# Screening crystals of the Cu3Au type that contain palladium for a target mean nearest-neighbour distance

The question is which of 14 crystals of the Cu3Au type that contain palladium has a mean nearest-neighbour distance of 2.827 Å, within 0.010 Å. We calculate the mean nearest-neighbour distance with r2SCAN in VASP 6.6.1, one candidate at a time. The candidates and their known mean atomic mass are listed in the table.

```
candidate  mean atomic mass (u)
MgPd3                     85.89
LaPd3                    114.54
TaPd3                    125.05
MnPd3                     93.55
Ni3Pd                     70.62
Cd3Pd                    110.91
Pd3Ru                    105.08
TiPd3                     91.78
Au3Pd                    174.33
AlPd3                     86.56
YPd3                     102.04
Cu3Pd                     74.26
Pd3Pb                    131.62
V3Pd                      64.81
```

We let earlier results guide the search. For crystals of the Cu3Au type that contain palladium, those with a higher mean atomic mass have mostly shown a larger mean nearest-neighbour distance.

For the first candidate, Cd3Pd, the result is 2.974 Å.

The target lies lower, so we went to a crystal with a lower mean atomic mass: Cu3Pd, at 74.26 u, which gives 2.601 Å.

Drawing a straight line through the last two results, we expect the target at a mean atomic mass of roughly 96.47 u. MnPd3, with 93.55 u, is the nearest remaining candidate and gives 2.762 Å.

A straight line through the last two results puts the target at a mean atomic mass of about 101.34 u. Of the remaining candidates, YPd3 (102.04 u) comes nearest, and it gives 2.898 Å.

After four runs, we stop here without a suitable crystal. To meet the target of 2.827 Å, the mean atomic mass should lie between 93.55 u and 102.04 u, as both our results and the search rule indicate. No remaining candidate has mean atomic mass in that interval. The closest we came was MnPd3, with 2.762 Å.